We look for a formation energy of −2.353 eV/atom, within 0.100 eV/atom, among 13 crystals that contain phosphorus. Each candidate is calculated separately. The method is PBE+U, the program VASP 6.6.1. The mean atomic mass is already known for every candidate. The table lists it.

| candidate | structure | mean atomic mass (u) |
|---|---|---|
| Sr2GdAs2P4 | P2_1/c | 67.36 |
| GdPt4P6 | C2/c | 102.13 |
| Gd3Ni7BP | P6_3/mmc | 77.03 |
| Ni3P2O8 | P2_1/c | 28.16 |
| EuIrRuP2 | P3_221 | 101.44 |
| Na2NiP2O7 | C2/c | 23.22 |
| Mn3PF12 | Im-3m | 26.49 |
| EuCu10P4 | C2/m | 60.75 |
| BaVP2O8 | C2/c | 31.52 |
| Eu2CdP2 | Cmc2_1 | 95.66 |
| Cs2CoP2O7 | P-42_1m | 41.56 |
| Gd3Pd20P6 | Fm-3m | 96.07 |
| VFe3P4O16 | Pm | 24.93 |

Among crystals that contain phosphorus, a higher mean atomic mass mostly goes with a higher formation energy. Earlier results show this. It guides our choice.

Our first choice is GdPt4P6. The calculated formation energy is −0.830 eV/atom. This is too high. So we pick a crystal with a lower mean atomic mass: EuCu10P4, with 60.75 u. It gives −0.253 eV/atom. Against the rule of thumb, EuCu10P4 takes us away from the target. The mean atomic mass is not the only factor. The search continues. Since the value is too high, the search moves to a lower mean atomic mass and takes Na2NiP2O7 (23.22 u), which yields −2.421 eV/atom. It is within the tolerance, so the search ends with this crystal.